Which of 14 crystals that contain silicon has an effective electron mass of 0.23 mₑ, within 0.02 mₑ? We calculate the effective electron mass for one candidate at a time, with PBEsol in the unnamed code.

The table below shows the minimum direct gap for each candidate, taken from earlier calculations.

| candidate | minimum direct gap (eV) |
|---|---|
| CdSiP2 (I-42d) | 1.2 |
| SiC (zinc blende) | 4.5 |
| Y2CdSiO6 (R-3) | 4.0 |
| Si3CO8 (P3m1) | 5.1 |
| BeCu2SiSeS3 (Cm) | 1.3 |
| SiSn3O8 (C2) | 2.1 |
| Zn3CdSiSnO8 (R3m) | 1.1 |
| Si3GeO8 (C2/m) | 3.9 |
| SiO2 (Pbcn) | 5.6 |
| SiGe4SnN8 (R3m) | 1.5 |
| Ti2SiGeO8 (I-4m2) | 2.8 |
| Si3GeO8 (P1) | 5.0 |
| SiGeSn2O8 (Cmmm) | 1.4 |
| ZrSiGe2O8 (P3m1) | 3.2 |

We draw on earlier results for crystals that contain silicon. In these, a larger minimum direct gap mostly means a larger effective electron mass. That steers the choice.

Ti2SiGeO8 goes first. It gives 3.79 mₑ. We need a lower value, so we move to a smaller minimum direct gap. Zn3CdSiSnO8 has 1.1 eV and gives 0.23 mₑ. This is within the tolerance of the target, and the search stops after two runs.